The question is at which biaxial strain in its plane the electron affinity of CdPbBr4 (single layer) reaches 3.38 eV, within 0.01 eV. Calculations with HSE06 in VASP 6.6.1 are used to answer it. The crystal structures were relaxed beforehand with PBEsol. No settings other than -0.5, 0, +0.5 and +1 % could be computed in this series.

The series began at -0.5 %, with a result of 3.27 eV. Because the first run was made at the extreme setting and its result was too low, the search can proceed in one direction only. The run at +0.5 % followed and gave 3.34 eV. The last two results, joined by a straight line, indicate roughly +1.07 %. At +1 %, the closest setting, the result was 3.37 eV. The target is thus met within the tolerance, and the search concludes.